Question: at which strain along [010] under uniaxial stress does the mean nearest-neighbour distance of Si2GeSnO8 (Pmmm) reach 1.8469 Å, within 0.0006 Å? Calculations with MACE-MPA-0+D3(BJ) in MACE answer it. The calculations can be done at 0, +0.8, +1.6 and +2.4 % and at no other setting.

Start at 0 %. Result: 1.8452 Å.

Because stretching a crystal usually moves its atoms apart and the current value is too low, the next setting to try is +0.8 %. This yields 1.8480 Å.

No setting meets the tolerance. 0 % and +0.8 % are neighbouring settings. The target 1.8469 Å lies between their results, but neither result is close enough. The closer one is +0.8 %, with 1.8480 Å. A straight line between the two results reaches the target at about +0.49 %.